For Al2GaAs3 (P3m1), the biaxial strain in the (0001) plane is varied until the strain normal to the plane comes within 0.1 % of −0.5 %. All runs use PBE in VASP 6.6.1. No setting other than -2.4, -1.2, +1.2 and +2.4 % is open for a run.

First run: −1.1 % at +2.4 %.

So far the result is too low. Since a crystal that is stretched in a plane usually gets thinner across it, the search moves to +1.2 %. The value there is −0.5 %.

This lies close enough to the target of −0.5 %. The search stops after two runs.